Search over share of Cl replaced by Br for a chosen electronic permittivity of Cs2NaLaCl6 (Fm-3m)

For Cs2NaLaCl6 (Fm-3m), the share of Cl replaced by Br is varied until the electronic permittivity reaches 3.046 within 0.020. Each run is a PBEsol calculation in VASP 6.6.1. No values are stored for settings other than 0, 33.3, 66.7, 83.3 and 100 %.

A first calculation at 0 % yields 2.799. With the first run at an extreme setting and a result below the target, there is no room to go further out. The search continues with 66.7 % and obtains 3.000. By a linear estimate from the last two runs, the target lies at about 82 %. Running at 83.3 %, the nearest available setting, gives 3.054. Since this lies within the tolerance of the target, no further runs are needed.

In the order in which they were made, the runs described above are as follows.

```
share replaced (%)  electronic relative permittivity
0                                              2.799
66.7                                           3.000
83.3                                           3.054
```